## Searching crystals of two elements for a given electronic permittivity

Which of 10 crystals of two elements has an electronic permittivity of 10.641, within 0.200? This is answered by calculating the electronic permittivity of one candidate at a time, with PW91 in VASP.

Earlier calculations give the minimum direct gap for every candidate, as shown in the following table.

```
candidate     structure  minimum direct gap (eV)
CaCl2          fluorite                      4.9
AlN         zinc blende                      4.0
BN             wurtzite                      8.3
GaN         zinc blende                      1.6
Na2Te      antifluorite                      2.0
AlN            wurtzite                      4.1
CaCl2              Pnnm                      5.4
SiC         zinc blende                      4.6
GaP         zinc blende                      1.6
GaN            wurtzite                      1.7
```

Within crystals of two elements, previous results show an opposite trend between the two properties: as the minimum direct gap increases, the electronic permittivity mostly decreases. The next candidate is chosen with this in mind. For the first candidate, Na2Te, the calculation gives 4.276. That is below the target. The next candidate therefore has a smaller minimum direct gap: GaP, at 1.6 eV, which gives 10.653. This is the crystal that was looked for, found after two runs.